VASP calculations with r2SCAN guide the search. The target is a mean nearest-neighbour distance of 2.3153 Å for AlAgS2 (I-42d), within 0.0010 Å. We vary the pressure. Our data set gives results at 0, 1, 2 and 3 GPa only.

The first run, at 0 GPa, gives 2.3331 Å.

Here pressure usually brings the atoms closer together. Our result is too high, so 2 GPa is the sensible next step. It yields 2.3148 Å.

We are within the tolerance now, and the search stops after two runs.